Searching films with (100) faces that contain sulfur for a given minimum direct gap

The aim is to find, among 10 films with (100) faces that contain sulfur, one with a minimum direct gap of 2.84 eV (tolerance 0.07 eV). Each candidate is calculated in turn with r2SCAN in VASP. Earlier calculations give the following mean nearest-neighbour distances for the candidates:

| candidate | crystal structure | film | mean nearest-neighbour distance (Å) |
|---|---|---|---|
| MgCd2S3(100) | Pmn2_1 | 4.1 Å | 2.4143 |
| CdBiS2Br(100) | C2/m | 6.6 Å | 2.5782 |
| BPS4(100) | I-4 | 5.3 Å | 1.9298 |
| Pb4Te3S(100) | C2/m | 7.3 Å | 2.9464 |
| K2S3(100) | Cmc2_1 | 14.3 Å | 2.5059 |
| TlS(100) | I4/mcm | 3.8 Å | 2.7286 |
| ZrHfS4(100) | I-4m2 | 7.6 Å | 2.4424 |
| GaInS3(100) | C2/m | 8.0 Å | 2.3558 |
| SrAgSF(100) | P4/nmm | 8.1 Å | 2.4642 |
| ZrS2(100) | Pca2_1 | 6.4 Å | 2.4259 |

The choice is guided by earlier results for films with (100) faces that contain sulfur, where a larger mean nearest-neighbour distance mostly came with a smaller minimum direct gap.

I started with CdBiS2Br(100). Result: 1.14 eV.

Too low, so next a crystal with a smaller mean nearest-neighbour distance: BPS4(100) (1.9298 Å), which gives 2.86 eV.

That is close enough to 2.84 eV to be within the tolerance, so this crystal is the one sought.